Picking one of the crystals of two elements by its effective electron mass

We have 13 crystals of two elements. We want one with an effective electron mass of 0.73 mₑ, give or take 0.05 mₑ. Each candidate is calculated separately with LDA in VASP 6.6.1. The table below lists the band gap for each candidate. These values come from earlier calculations.

\begin{tabular}{lr}
\hline
candidate & band gap (eV) \\
\hline
MoO3 (Pna2\_1) & 1.5 \\
CdS (zinc blende) & 1.0 \\
Al2S3 (R-3c) & 2.3 \\
Ag2S (Pn-3m) & 1.8 \\
K2Se (antifluorite) & 2.1 \\
Al2O3 (C2/m) & 4.8 \\
SiGe2 (Pmn2\_1) & 0.4 \\
ZnS (P6\_3mc) & 2.2 \\
Sn3N4 (P31c) & 0.4 \\
ZrO2 (fluorite) & 3.3 \\
Li2S (antifluorite) & 3.1 \\
ZrO2 (P2\_1/c) & 3.6 \\
Ta2O5 (Cm) & 3.1 \\
\hline
\end{tabular}

Earlier results for crystals of two elements show a trend. Those with a larger band gap mostly have a larger effective electron mass. We use this to guide the choice.

We calculate MoO3 first and get 0.46 mₑ.

We fell short. So we pick ZnS, which has a larger band gap of 2.2 eV. The result is 0.17 mₑ.

With ZnS, we got further from the target. The rule of thumb did not hold here. The band gap clearly is not the whole story. We fell short. So we pick ZrO2 (fluorite), which has a larger band gap of 3.3 eV. The result is 0.73 mₑ.

That result falls inside the tolerance. The search ends here with this crystal, after three runs.